A target density among crystals of space group Pm-3m

Which of 13 crystals of space group Pm-3m has a density of 10.3 g/cm³? A deviation of up to 0.6 g/cm³ is accepted. The density is computed with r2SCAN in VASP 6.6.1, for one crystal after another. The search uses the known mean atomic mass of each candidate, given below.

```
candidate  mean atomic mass (u)
Al                           27
Y                            89
Cs                          133
Ga                           70
Sr                           88
Na3SBr                       36
Os                          190
Rh                          103
Li3ClO                       14
Se                           79
Pt                          195
Ti3AgN                       53
Bi                          209
```

In earlier results for crystals of space group Pm-3m, the mean atomic mass and the density mostly rise together. Candidates with a higher mean atomic mass are therefore expected to have a higher density. This guides the choice.

The first candidate is Li3ClO. Its density comes out as 2.1 g/cm³. Since the value is too low, the next crystal needs a higher mean atomic mass. Rh has a mean atomic mass of 103 u. Its calculated value is 10.7 g/cm³. Its result matches the target of 10.3 g/cm³ within the tolerance. This crystal is the one sought.